The question was at which biaxial strain in its plane the minimum direct gap of Ge4Te3S (single layer) comes to 1.12 eV, within 0.01 eV. We answered it with PBE calculations in GPAW 26.7.0. The calculations are limited to 0, +0.8, +1.6 and +2.4 %.

The first run, at 0 %, gave 1.00 eV.

At the end of the range, the first run fell short of the target. This leaves only settings on one side as candidates. We therefore turn to +1.6 %. It gives 1.09 eV.

From the last two runs, a linear estimate puts the target at about +2.13 %. The run at the nearest setting, +2.4 %, yielded 1.12 eV.

This meets the tolerance. In total, the search required three runs.